To determine which of 10 crystals of space group R3m has a minimum optical phonon frequency of 41.39 cm⁻¹ (tolerance 4.00 cm⁻¹), successive PBE calculations were performed in VASP 6.6.1, one candidate at a time. For reference, the previously calculated volume per atom of each candidate is given in the table.

| candidate | volume per atom (Å³) |
|---|---|
| SrLi4TeC | 18.1 |
| InGaZnO4 | 12.2 |
| SrSnO2 | 19.4 |
| ZrSiC2 | 13.5 |
| CuAgCl2 | 23.2 |
| Nb2MnCoSb2 | 17.8 |
| Ti4SeS7 | 20.1 |
| SrMgTeSe | 28.9 |
| In2SbP | 31.3 |
| Zr2Co2BiSb | 19.5 |

The selection relied on a trend seen in earlier results for crystals of space group R3m, in which a larger volume per atom usually accompanies a lower minimum optical phonon frequency.

For the first candidate, SrMgTeSe, the calculation gave 82.35 cm⁻¹.

To lower the value, a candidate with a larger volume per atom was selected. In2SbP, with 31.3 Å³, gave 40.92 cm⁻¹.

This crystal thus satisfies the target of 41.39 cm⁻¹ and concludes the search.